## Searching among crystals that contain bismuth for a given minimum direct gap

Among 9 crystals that contain bismuth, we look for one with a minimum direct gap of 1.606 eV, within 0.060 eV. The minimum direct gap is calculated with HSE06+D3(BJ) in VASP 6.6.1 for one candidate after another. The crystal structures used here had been relaxed beforehand with r2SCAN.

For every candidate the mean atomic mass is known beforehand, and we list it below.

```json
[
  {"candidate": "NaBiS2", "structure": "R-3m", "mean atomic mass (u)": 74.0},
  {"candidate": "Si3Bi4", "structure": "P-43m", "mean atomic mass (u)": 131.5},
  {"candidate": "Li3Bi", "structure": "Fm-3m", "mean atomic mass (u)": 57.4},
  {"candidate": "Cs3Bi", "structure": "Fm-3m", "mean atomic mass (u)": 151.9},
  {"candidate": "NaBiS2", "structure": "Fdd2", "mean atomic mass (u)": 74.0},
  {"candidate": "AlBiO3", "structure": "cubic perovskite", "mean atomic mass (u)": 56.8},
  {"candidate": "Rb3Bi", "structure": "Fm-3m", "mean atomic mass (u)": 116.3},
  {"candidate": "K3Bi", "structure": "Fm-3m", "mean atomic mass (u)": 81.6},
  {"candidate": "NaBiS2", "structure": "I4_1/amd", "mean atomic mass (u)": 74.0}
]
```

For crystals that contain bismuth, earlier results suggest that mean atomic mass and minimum direct gap mostly move in opposite directions. A candidate with a higher mean atomic mass is therefore likely to have a smaller minimum direct gap, and we choose accordingly. Our first candidate, AlBiO3, has a minimum direct gap of 2.943 eV. Since we are above the target, we choose a crystal with a higher mean atomic mass. Rb3Bi, at 116.3 u, gives 0.662 eV. A linear estimate from the last two results points to a mean atomic mass of about 91.7 u. Of those left, K3Bi is nearest at 81.6 u. It gives 0.682 eV. We fall short of the target, so the next candidate is Li3Bi, with a lower mean atomic mass of 57.4 u. Its result is 1.598 eV. That is close enough to the target of 1.606 eV, so this crystal is our answer.